**Finding the pressure that gives TiCu (P4/nmm) a target change in volume per atom**

At which pressure does the change in volume per atom of TiCu (P4/nmm) come to −2.74 %, within 0.10 %? To answer this, PBEsol calculations are run in Quantum ESPRESSO at several settings. Only the settings 1.5, 3, 4.5 and 6 GPa can be computed.

The starting point is 1.5 GPa, and the result there is −1.08 %. The first run used the setting at one end of the available range, and its result was too high. Only settings on one side of it remain, so the next run uses 3 GPa, which gives −2.03 %. The last two results define a straight line that reaches the target at about 4.1 GPa. Since the closest setting available is 4.5 GPa, the next run uses it and gives −2.73 %. This result is within the tolerance, so the search ends here.